Finding a wanted volume per atom among crystals of space group C2/m

Which of 14 crystals of space group C2/m reaches a volume per atom of 32.251 Å³, within 1.000 Å³? PBEsol calculations in VASP test one candidate at a time. Already known for all candidates is the mean atomic mass:

| candidate | mean atomic mass (u) |
|---|---|
| Sc4AlN5 | 27.7 |
| ZrHfCN | 73.9 |
| ScTaO4 | 48.3 |
| W4Mo | 166.3 |
| Nb3Mo4 | 94.6 |
| Rb6IBr5 | 86.6 |
| Sc2Al3InN6 | 30.8 |
| GeO2 | 34.9 |
| YSc3Al2N6 | 30.1 |
| Mg3CdH2F6 | 25.1 |
| KSb2 | 94.2 |
| K2BiSbS4 | 67.1 |
| ZrTi2N3 | 38.2 |
| Ba4P2ClF | 83.2 |

Earlier results for crystals of space group C2/m show that a higher mean atomic mass mostly goes with a larger volume per atom, which guides the choice.

The first candidate, Sc2Al3InN6, gives 10.214 Å³.

Since the result falls short of the target, the next candidate is chosen with a higher mean atomic mass. This is KSb2, with a mean atomic mass of 94.2 u, and its calculation yields 35.906 Å³.

The linear estimate from the last two results is a mean atomic mass of about 85.2 u. The closest remaining candidate is Rb6IBr5, at 86.6 u: 35.230 Å³.

This is too high. The next candidate should have a lower mean atomic mass. ZrHfCN, at 73.9 u, gives 12.043 Å³.

Linear estimate: a mean atomic mass of about 85.0 u. Nearest remaining candidate Ba4P2ClF (83.2 u), result 31.598 Å³.

That matches the target of 32.251 Å³, so this is the crystal sought, found after five runs.